The search covers 9 point defects in crystals that contain gold, with a change in volume per atom of −0.9 %, within 0.1 %, as the aim. One candidate at a time is calculated with PBE in SIESTA. Earlier calculations give the distance to the site's neighbours of each candidate, as listed in the table below.

| candidate | crystal structure | defect | mean distance to neighbours (Å) |
|---|---|---|---|
| LaAuSn | P6_3mc | 25% Li, +1.2% biaxial strain in the (0001) plane | 3.1077 |
| La2AuPt | Amm2 | 8.33% Sr | 3.2294 |
| CuAu5Sn6 | P-3m1 | 20% Pd | 2.8151 |
| Li3Au | Fm-3m | Pt-doped, cell of 32 atoms | 2.6509 |
| Au5Sn | R32 | Cd-doped, cell of 24 atoms | 2.9556 |
| CuAuSn2 | P3m1 | 16.7% In | 2.7708 |
| AuBiO3 | Ama2 | 16.7% N | 2.0047 |
| Au | Cmcm | 12.5% Ag, +0.8% biaxial strain in the (11-20) plane | 2.9596 |
| LuInAu2 | Heusler | 25% Sc | 2.9381 |

Earlier results for point defects in crystals that contain gold show that those with a larger distance to the site's neighbours mostly have a larger change in volume per atom. The choice of candidate follows this rule.

Starting with La2AuPt with 8.33% Sr, the result is 0.4 %. Since the result is too high, Pt-doped Li3Au is taken next, with its smaller distance to the site's neighbours of 2.6509 Å. It gives −0.9 %. This crystal is therefore the one sought, found after two runs.